This brief looks for the pressure at which HfTiPb2O6 (P4mm) has a lattice parameter c of 8.10 Å, to within 0.02 Å. The calculations use PW91 and are run with SIESTA. For reference, the available settings are 0, 5, 10, 15 and 20 GPa, and no others.

Starting at 0 GPa, the calculation gives 8.40 Å. The current value is too high. From physics, pressure usually shortens the lattice parameters, so the search steps to 10 GPa. This gives 8.09 Å. The value is now close enough to 8.10 Å, and the search ends after two runs. The exact target of 8.10 Å would lie at about 9.68 GPa, by interpolation between the runs.